Finding the biaxial strain in its plane that gives GeBi2Te2S2 (single layer) a chosen mean nearest-neighbour distance

At which biaxial strain in its plane does the mean nearest-neighbour distance of GeBi2Te2S2 (single layer) equal 2.8912 Å, within 0.0005 Å? Calculations with MACE-MPA-0 in MACE settle it. The search is limited to 0, +0.5, +1 and +1.5 %. Runs cannot be made at any other setting.

The opening run uses +1 %. It yields 2.8979 Å. The value so far is too high. It is known that stretching a crystal usually moves its atoms apart. The next setting is therefore +0.5 %. It gives 2.8946 Å. A linear estimate from the last two runs points to about -0.02 %. The closest setting that can be used is 0 %. The result there is 2.8910 Å. This lies within the tolerance. The search took three runs.

The following table gathers every run from the text. Each appears in the order it was made.

| strain (%) | mean nearest-neighbour distance (Å) |
|---|---|
| 1 | 2.8979 |
| 0.5 | 2.8946 |
| 0 | 2.8910 |